This search varies the share of Ge replaced by Si for NbCoGe (half-Heusler). The target is a lattice parameter a of 5.6441 Å, give or take 0.0030 Å. The calculations use OFR2 in VASP. The runs are limited to 0, 25, 50, 75 and 100 %.

We start at 100 %. The result is 5.5790 Å. The first run at an extreme setting gave a value that was too low. This leaves settings on one side only. We therefore try 75 %. The result is 5.5956 Å. A linear estimate from the last two runs points to about 2 %. We run at 0 %, the closest setting available. The result is 5.6459 Å. The tolerance is met, so the search ends. It took three runs in total.

The table gives each run in the sequence in which it was done.

| share replaced (%) | a (Å) |
|---|---|
| 100 | 5.5790 |
| 75 | 5.5956 |
| 0 | 5.6459 |